The question here is at which biaxial strain in the (010) plane the minimum direct gap of YGa4InN6 (Cm) reaches 1.04 eV, within 0.02 eV, and we answer it with PBE calculations in VASP. Now, runs can be done at 0, +1.2, +2.4 and +3.6 %, but not at any other setting.

We start at 0 %, which gives 1.37 eV. The first run lay at the limit of the available settings, and its value is too high. Of the settings left, +1.2 % is taken next. The result is 1.35 eV. Since the last step went the right way without reaching the target, +3.6 % is next, and it gives 1.05 eV. That is within the tolerance of the target, so the search stops here.

If you want the whole sequence at a glance, every run so far is in the table below, in the order it was made.

```
strain (%),minimum direct gap (eV)
0,1.37
1.2,1.35
3.6,1.05
```